Finding the biaxial strain in the (110) plane that gives Ba2ZrTiO6 (Fm-3m) the wanted density

So here's the problem: for Ba2ZrTiO6 (Fm-3m), what biaxial strain in the (110) plane gives a density of 6.053 g/cm³, to within 0.010 g/cm³? We'll work it out with rigid-ion Morse calculations in LAMMPS. Runs exist for -1.6, -0.8, 0, +0.8 and +1.6 %. Those are the only settings we can pick from.

At 0 %, the first calculation comes out at 6.174 g/cm³.

The current value is too high. It is known that stretching a crystal usually lowers its density. Following that, the next setting is +1.6 %, with a result of 6.047 g/cm³.

That meets the target of 6.053 g/cm³ within the tolerance. The search took two runs in total.

An interpolation between the runs puts an exact 6.053 g/cm³ at roughly +1.524 %.